Which of 13 crystals that contain aluminium has a formation energy of -1.229 eV/atom, within 0.050 eV/atom? To find out, the formation energy is calculated with PBE+D3(BJ) in CP2K for one candidate at a time.

Earlier calculations give the mean nearest-neighbour distance of each candidate, as listed in the following table.

```
candidate  structure  mean nearest-neighbour distance (Å)
AlGa3P2N2       P3m1                                2.074
Al4In4P7N         Cm                                2.309
Al5AsP4         Imm2                                2.370
AlPTe2S2          C2                                2.256
Al5InN6           Cm                                1.904
AlIn2As3       I-4m2                                2.563
LaAl2Pb2       P-3m1                                2.923
AlInS3      P6_3/mmc                                2.417
Al4AsP3          R3m                                2.371
Al2GaInO6         R3                                1.917
Al4Sb3P        P-43m                                2.516
Al3GaAu2        Pmmm                                2.659
InAlSb2          R3m                                2.709
```

Earlier results for crystals that contain aluminium show that those with a larger mean nearest-neighbour distance mostly have a higher formation energy. This trend guides the choice of candidates.

The first candidate is AlGa3P2N2, whose formation energy comes out at -0.378 eV/atom. The result lies above the target. The next candidate therefore has a smaller mean nearest-neighbour distance, namely Al5InN6 at 1.904 Å, and gives -1.219 eV/atom. Since this falls within the tolerance, the search is complete and this crystal is the answer.